## Searching crystals of three elements for a given band gap

The aim is to find, among 16 crystals of three elements, a crystal whose band gap is 3.45 eV to within 0.20 eV. Candidates were calculated one after another using HSEsol in VASP 6.6.1. The crystal structures used here had previously been relaxed with PBEsol. The mean atomic mass is available for all candidates and is tabulated here.

```
candidate     structure  mean atomic mass (u)
LiCuCl2          Pmn2_1                  35.3
YNiSb      half-Heusler                  89.8
GaInN2            P-4m2                  53.1
Cd5Se2S3            R3m                  81.6
ZrBeSi         P6_3/mmc                  42.8
SrCd2As2          P-3m1                  92.5
Ge2SnTe3          P-3m1                 107.8
Mn2ZnTe3          P-3m1                  93.0
Ga2SbN             P3m1                  68.8
LaAlO3               R3                  42.8
MgCO3              R-3c                  16.9
SrTiO3           I4/mcm                  36.7
Al3AsP2            P3m1                  36.3
GeSb2S4           I-4m2                  63.5
Cd8Se5S3           P2/m                  86.9
KLiS             P4/nmm                  26.0
```

Earlier results for crystals of three elements show that those with a higher mean atomic mass mostly have a smaller band gap. This tendency guides the choice of the next candidate.

For Al3AsP2, the first candidate, the calculated band gap is 1.95 eV.

The value lies below the target. MgCO3, whose mean atomic mass is lower at 16.9 u, is therefore calculated next and gives 7.02 eV.

Linear estimate from the last two results: a mean atomic mass of about 30.6 u. The closest remaining candidate is KLiS, at 26.0 u. It gives 4.20 eV.

The last two results define a straight line. It reaches the target at a mean atomic mass of about 28.4 u. Among those left, LiCuCl2 is closest, at 35.3 u, and gives 3.38 eV.

This crystal meets the target within the tolerance and is the one sought.